We want to know at which strain along [1-100] under uniaxial stress the volume per atom of SrCd2As2 (P-3m1) comes to 26.65 Å³, allowing a deviation of 0.02 Å³. Calculations with optB88-vdW in SIESTA give the answer. Keep in mind that the settings are fixed in advance. Only 0, +1, +2 and +3 % can be used.

At +2 %, the first run gives a value of 26.52 Å³.

At this point the value is too low. It is known that stretching a crystal usually gives it more volume, so the search moves to +3 %. The result there is 26.65 Å³.

This meets the tolerance, and the search finishes.